The question is at which strain along [100] under uniaxial stress the minimum direct gap of Li4PbSe2I2 (P4/mmm) reaches 0.88 eV, within 0.01 eV. This can be answered with calculations using PBE in Quantum ESPRESSO. Of all the settings one might want, only 0, +1.2, +2.4 and +3.6 % can actually be computed.

Starting at +2.4 %, the calculation gives 0.78 eV. Since the result is too low and a single run cannot tell the direction, I checked 0 % as well. The result there is 0.87 eV. That falls within the tolerance around the target, which ends the search.